The question is at which biaxial strain in the (010) plane the density of GeSn2Pb3 (Imm2) reaches 6.768 g/cm³, within 0.010 g/cm³. Calculations with MACE-MPA-0 in MACE answer it. Calculations are available only at 0, +1.5, +3 and +4.5 %.

A first calculation at +3 % yields 6.851 g/cm³.

At this point the value is too high. The relevant fact is that stretching a crystal usually lowers its density. This points to +4.5 % as the next setting. The run gives 6.763 g/cm³.

The result lies within the tolerance. The search took two runs in total.